# Effective electron mass of AlB3N4 (Imm2) as a function of pressure

This search looks for the pressure at which the effective electron mass of AlB3N4 (Imm2) comes to 0.61 mₑ, to within 0.01 mₑ. PBEsol+D3(BJ) calculations, run in SIESTA 5.4.2. These calculations start from structures relaxed with r2SCAN+D3(BJ). The available settings are 0, 1, 2 and 4 GPa, and no others can be run.

Starting at 0 GPa: 0.66 mₑ.

Starting at an end of the range gave a value that was too high. That leaves settings on one side only. The next run uses 1 GPa and gives 0.60 mₑ.

The target is met within tolerance after two runs. No further runs.